Candidates are drawn from 10 crystals that contain zinc, and for each in turn the minimum direct gap is calculated with r2SCAN in VASP. The aim is a value of 1.2 eV, within 0.1 eV.

The following table gives, for each candidate, the volume per atom as found in earlier calculations.

<table>
<tr><th>candidate</th><th>volume per atom (Å³)</th></tr>
<tr><td>ZnHgSe2 (P3m1)</td><td>26.1</td></tr>
<tr><td>ZnBe2F6 (C222)</td><td>14.9</td></tr>
<tr><td>Zn4Hg2Te4SeS (C2)</td><td>28.1</td></tr>
<tr><td>K4ZnAs2 (R-3m)</td><td>36.4</td></tr>
<tr><td>ZnS (NiAs type)</td><td>16.4</td></tr>
<tr><td>ZnTe (P6_422)</td><td>25.9</td></tr>
<tr><td>Zn5HgSe6 (Pm)</td><td>23.8</td></tr>
<tr><td>Na2Zn2O3 (P4_32_12)</td><td>12.7</td></tr>
<tr><td>Mg3ZnO4 (R-3m)</td><td>9.4</td></tr>
<tr><td>Y2ZnP2Br2 (R3m)</td><td>27.6</td></tr>
</table>

Earlier results for crystals that contain zinc show that those with a larger volume per atom mostly have a smaller minimum direct gap. This guides the choice of candidate.

The first calculation, for Mg3ZnO4, yields 4.1 eV.

The value lies above the target, so Zn5HgSe6, whose volume per atom of 23.8 Å³ is larger, is calculated next, giving 1.1 eV.

As the value meets the target of 1.2 eV within the tolerance, the search ends with this crystal.